We have 10 crystals of space group I-4 that contain selenium and want one with a density of 6.154 g/cm³, allowing 0.080 g/cm³. Calculations with PBEsol in SIESTA are made for one candidate at a time. For every candidate the mean atomic mass is known beforehand, and we list it below.

| candidate | mean atomic mass (u) |
|---|---|
| Al4SeC2S | 30.37 |
| Ga2HgSe4 | 93.70 |
| GaCu2BSe4 | 65.44 |
| Ga4Si2SeS | 55.76 |
| Mg5Te4Se | 71.09 |
| GaInCu2Se4 | 78.44 |
| CaMgTe2Se8 | 79.28 |
| In2CuAgSe4 | 89.62 |
| Ga4SeC2S | 51.74 |
| In4SeC2S | 74.29 |

Among crystals of space group I-4 that contain selenium, a higher mean atomic mass has mostly gone together with a higher density in earlier results, and this guides our choice.

The search opens with Ga4Si2SeS. Its density is 4.088 g/cm³.

The result is below the target. We therefore try Ga2HgSe4, with a higher mean atomic mass of 93.70 u, and obtain 6.191 g/cm³.

That is close enough to the target of 6.154 g/cm³, so this crystal is our answer.